Runs with PBEsol+D3 in SIESTA 5.4.2 are used to find the biaxial strain in the (0001) plane at which the band gap of Be3Cd3Se5S (P3m1) equals 0.84 eV within 0.03 eV. All structures were taken after a relaxation with PBE. Calculations are available only at the following settings: -4.5, -3, -1.5 and 0 %.

Starting at 0 %, the run gives 1.02 eV.
Starting at an extreme setting gave a value above the target. The remaining candidates therefore all lie on one side, and -3 % is tried next. The result is 0.63 eV.
From the last two runs, a linear estimate gives about -1.4 %. The closest available setting, -1.5 %, yields 0.85 eV.
Here the result meets the tolerance, and the search ends.